**Finding the share of Si replaced by Ga that gives HfTiSi4 (Amm2) a chosen distance to the site's neighbours**

This section searches for the share of Si replaced by Ga that brings the distance to the site's neighbours of HfTiSi4 (Amm2) to 2.6689 Å, to within 0.0020 Å, using PBEsol calculations in VASP. Calculations can be run only at the settings 0, 5, 12.5 and 25 %, so the answer has to be taken from among these values.

The first run, at 12.5 %, gives 2.6577 Å. The value is below the target, and a single run does not show which way to go. A second run at 0 % gives 2.6256 Å.

The result moved further from the target, so the next setting is 25 %, on the other side. It gives 2.6697 Å. Since this falls within the tolerance, the search is complete after three runs.

For reference, all of these runs are collected in the following table in the order they were carried out.

```
share replaced (%)  mean distance to neighbours (Å)
12.5                                         2.6577
0                                            2.6256
25                                           2.6697
```